Using LDA in GPAW, we searched among 14 crystals that contain selenium for one whose density is 6.9 g/cm³, allowing a deviation of 0.2 g/cm³, and calculated the candidates one by one.

Below, each candidate appears with its mean atomic mass, which was available from the outset.

| candidate | mean atomic mass (u) |
|---|---|
| GeBi2Se4 (I-4m2) | 115 |
| BaCuSeF (P4/nmm) | 75 |
| AlGa3Te2Se2 (P3m1) | 81 |
| Ga2In2Te3Se (Fmm2) | 104 |
| BeSe (NiAs type) | 44 |
| Al4TeSe2S (P3m1) | 53 |
| LaSe (rock salt) | 109 |
| Bi2SbSe3 (P-3m1) | 129 |
| CdHgTeSe (R3m) | 130 |
| TaSe2 (R3m) | 113 |
| SiSe2O6 (P2_1/c) | 31 |
| SnTeSe (R3m) | 108 |
| LiAlSe2 (R-3m) | 48 |
| TaSn4SeS9 (P3m1) | 68 |

Among crystals that contain selenium, a higher mean atomic mass has generally gone together with a higher density in earlier results, so the search was steered accordingly.

1. We began with Al4TeSe2S and obtained a density of 3.6 g/cm³.
2. With the value below the target, we moved to GeBi2Se4, whose mean atomic mass of 115 u is higher, and found 7.3 g/cm³.
3. A linear estimate from the latest two points places the target at a mean atomic mass of about 108 u, and SnTeSe, whose mean atomic mass of 108 u is closest among those left, gave 6.9 g/cm³.

This brought the search to an end after three runs: SnTeSe gives 6.9 g/cm³, as close to 6.9 g/cm³ as required.